At which pressure does the lattice parameter c of YTaO4 (P-4m2) reach 5.43 Å, within 0.01 Å? We answer this with PET-OMat-S calculations in UPET. Runs are possible only at 0, 1.5, 3 and 4.5 GPa.

A first calculation at 3 GPa yields 5.38 Å. The value so far is too low. Since pressure usually shortens the lattice parameters, the next setting is 0 GPa. It gives 5.43 Å. This is within the tolerance, so the search ends.